Screening gold-doped crystals by substitution energy

The question here is which of 12 gold-doped crystals has a substitution energy of 1.483 eV, within 0.300 eV. We calculate the substitution energy one candidate at a time, with PBEsol in the unnamed code. Here is the distance to the site's neighbours for each candidate, as found in earlier calculations.

| candidate | crystal structure | defect | mean distance to neighbours (Å) |
|---|---|---|---|
| FeNiSb | R3m | Au-doped, cell of 24 atoms | 2.6629 |
| Ta2Si | I4/mcm | Au-doped, cell of 24 atoms | 2.6662 |
| PtI2 | P-1 | Au-doped, cell of 36 atoms | 2.7565 |
| ZrAg | P4/nmm | Au-doped, cell of 32 atoms | 3.0960 |
| Al2Ni3Cu3 | P-4m2 | Au-doped, cell of 32 atoms | 2.5946 |
| MgCN2 | P6_3/mmc | Au-doped, cell of 72 atoms | 2.3523 |
| ThNi2 | cubic Laves | Au-doped, cell of 24 atoms | 2.6245 |
| ZnTe | wurtzite | Au-doped, cell of 36 atoms | 2.6817 |
| Ti | hcp | Au-doped, cell of 36 atoms | 2.8710 |
| TaAlCoRu | P4mm | Au-doped, cell of 32 atoms | 2.8663 |
| SnPb4Se5 | R-3m | Au-doped, cell of 30 atoms | 2.9091 |
| MgCdSiSnO6 | R3 | Au-doped, cell of 40 atoms | 2.3103 |

The search draws on a trend seen in earlier results for gold-doped crystals: a larger distance to the site's neighbours mostly comes with a lower substitution energy. To begin, we calculate Au-doped MgCdSiSnO6 and obtain 7.879 eV. We need to come down, so we try Au-doped TaAlCoRu, whose distance to the site's neighbours of 2.8663 Å is larger. The calculation gives 1.423 eV. Since the value is within the tolerance, this is the crystal the search was meant to find.